Searching films with (110) faces for a given electron affinity

Out of 16 films with (110) faces, which one has an electron affinity of 0.887 eV, within 0.090 eV? We calculate electron affinity one candidate at a time with PBEsol in VASP 6.6.1.

Let's start from what we have: the band gap of every candidate, known from earlier calculations.

```
candidate         crystal structure                     film  band gap (eV)
Ba2MgSO6(110)                 Fm-3m                    8.2 Å          1.153
Pb2SeS(110)                    P2/m                   11.0 Å          0.650
Pb7Se2S5(110)                  C2/m                    8.2 Å          1.012
GeSnO4(110)                  I4_1md                    6.9 Å          1.839
AlCuTe2(110)                  I-42d                    4.2 Å          1.746
In5As2P3(110)                     –  10 Å, As at the surface          0.854
YSc4N5(110)                    I4/m                    5.1 Å          1.087
Ge(110)                     diamond          4.0 Å, H-capped          1.770
AlAgSe2(110)                  I-42d                    4.2 Å          2.550
Ga2InP3(110)                 Cmc2_1                   11.6 Å          1.468
Rb4HCl3(110)                 P4/mmm                    6.5 Å          3.040
BeSe(110)               zinc blende                    9.1 Å          2.039
SrTe(110)                 rock salt                    4.7 Å          2.303
Be5Sn5Sb4P6(110)                  –  10 Å, Sb at the surface          0.430
ZnTe(110)               zinc blende                   19.3 Å          1.524
HgSe(110)               zinc blende                    6.5 Å          0.660
```

Here's a helpful pattern: among films with (110) faces, the band gap and the electron affinity tend to move in opposite directions. A larger band gap mostly means a smaller electron affinity.

Our first calculation is for Pb7Se2S5(110), and it gives 3.715 eV. Too high. Next is Rb4HCl3(110), whose band gap is larger at 3.040 eV, and it gives 0.920 eV. That matches the target of 0.887 eV within the tolerance, so this crystal is the one we wanted.